Among 8 crystals of space group P-6m2 that contain oxygen, one with an effective electron mass of 0.498 mₑ (tolerance 0.020 mₑ) is sought. Each candidate is calculated separately, PBE in CP2K. Known minimum direct gaps of the candidates, from earlier calculations:

```json
[
  {"candidate": "SrCaO2", "minimum direct gap (eV)": 3.165},
  {"candidate": "CaZnO2", "minimum direct gap (eV)": 1.103},
  {"candidate": "BaCaO2", "minimum direct gap (eV)": 2.803},
  {"candidate": "SiCO4", "minimum direct gap (eV)": 5.622},
  {"candidate": "LaScIn2O6", "minimum direct gap (eV)": 1.303},
  {"candidate": "MgSc2SnO6", "minimum direct gap (eV)": 1.054},
  {"candidate": "Lu2ScAlO6", "minimum direct gap (eV)": 2.834},
  {"candidate": "Y2Te2O", "minimum direct gap (eV)": 0.881}
]
```

Among crystals of space group P-6m2 that contain oxygen, a larger minimum direct gap has mostly gone with a larger effective electron mass in earlier results. The search uses this to pick candidates.

Run 1, LaScIn2O6: 0.244 mₑ.

To bring the value up, SrCaO2 is chosen for its larger minimum direct gap (3.165 eV). Result: 0.745 mₑ.

A straight line through the last two results puts the target at a minimum direct gap of about 2.247 eV. Nearest remaining: BaCaO2 (2.803 eV), which gives 0.627 mₑ.

Outcome of the search: no match. By the guiding rule and the data, the wanted minimum direct gap lies between 1.303 eV and 2.803 eV, and no untried candidate has a value between these two. Runs made: three runs. Closest value: 0.627 mₑ, for BaCaO2.